Searching among crystals of space group Immm that contain selenium for a set value of minimum direct gap

The question is which of 13 crystals of space group Immm that contain selenium has a minimum direct gap of 0.99 eV, within 0.09 eV. The minimum direct gap is calculated one candidate at a time with r2SCAN in VASP 6.6.1. The candidates and their formation energies, known from earlier calculations, are shown in the table below.

```
candidate,formation energy (eV/atom)
MgPb2TeSe2,-0.792
Mg5Se4S,-1.497
Ca5Se4S,-2.342
Pb5Se4S,-0.677
Hf2SeN2,-1.943
Lu2Se3,-2.085
Mg5Zn2Se7,-1.184
Y2Se3,-2.204
Ba3Se2S,-2.398
Ba5Se4S,-2.394
SnPb2Se3,-0.587
Sc2Se3,-1.953
Ca2MgSe3,-2.000
```

For crystals of space group Immm that contain selenium, earlier results link the formation energy and the minimum direct gap. Where the formation energy is higher, the minimum direct gap is mostly smaller. This guides the selection.

The search begins with Y2Se3, which gives a minimum direct gap of 2.24 eV. The result exceeds the target. So we choose Mg5Zn2Se7, whose formation energy is higher at -1.184 eV/atom. Its result is 1.04 eV. This crystal fulfils the target of 0.99 eV. The search is complete.